To find which of 13 crystals that contain selenium reaches a minimum direct gap of 1.276 eV, to within 0.100 eV, the candidates go through GLLB-SC calculations in GPAW one at a time. All geometries had first been relaxed with PBEsol, a different method from the one used here.

For each candidate, the table below gives its mean atomic mass, which is known beforehand.

| candidate | structure | mean atomic mass (u) |
|---|---|---|
| NaInSe2 | R-3m | 73.9 |
| Rb4ZrSe4 | P-43m | 83.2 |
| BeCd3Se2S2 | P3m1 | 71.0 |
| Ga2SeS2 | Cc | 56.5 |
| BiSbSe3 | C2 | 113.5 |
| TeSe5 | C2 | 87.1 |
| Cd6SeS5 | Cm | 76.1 |
| Sc4Te3Se3 | C2 | 80.0 |
| Mg2SeS | P-4m2 | 39.9 |
| MgCdSe2 | R-3m | 73.7 |
| CdSe2 | Pa-3 | 90.1 |
| MgZnTeSe | P3m1 | 74.1 |
| Al2Ag2SeS3 | C2 | 55.6 |

The search is guided by earlier results for crystals that contain selenium, in which a higher mean atomic mass usually came with a smaller minimum direct gap.

The search starts with MgZnTeSe, whose minimum direct gap turns out to be 2.906 eV. The result is too high. Aiming lower, we pick a candidate with a higher mean atomic mass, namely CdSe2 with 90.1 u, and obtain 1.525 eV. The value is above the target, so the next choice is BiSbSe3, with a higher mean atomic mass of 113.5 u, and it gives 1.312 eV. This time the value, 1.312 eV for BiSbSe3, lies within tolerance, so the search stops after three runs.